Here, 13 crystals that contain aluminium are candidates for a mean nearest-neighbour distance of 2.2233 Å, with a tolerance of 0.0400 Å. Their mean nearest-neighbour distances are calculated singly with PET-MAD-S 1.6, run in UPET 0.3.1, until one fits. As a guide, the following table gives the mean atomic mass of each crystal, already known.

```
candidate,mean atomic mass (u)
AlCu (P2_1/m),45
Al4As3P (Pmm2),45
ZnAl2P2I2 (C2),62
AlInBi2 (R-3m),140
AlIn2PN4 (Pm),43
NbAl10W (P321),46
GaAlN2 (Cm),31
YScAl2N4 (Cmmm),30
Mg6AlSn (P-6m2),36
Al2GaAsP2 (P3m1),43
AlGa2InSb3As (Pm),90
Sc2Al3GaIn2N8 (C2/m),36
AlNi (CsCl type),43
```

Among crystals that contain aluminium, previous calculations indicate that a higher mean atomic mass usually goes with a larger mean nearest-neighbour distance. This trend informs which candidate to examine next.

Calculated first, AlCu has a mean nearest-neighbour distance of 2.5122 Å.

Too high, then. Moving to a lower mean atomic mass leads to YScAl2N4 (30 u), for which the calculation returns 2.1959 Å.

That matches the target of 2.2233 Å, so this crystal is the one being looked for.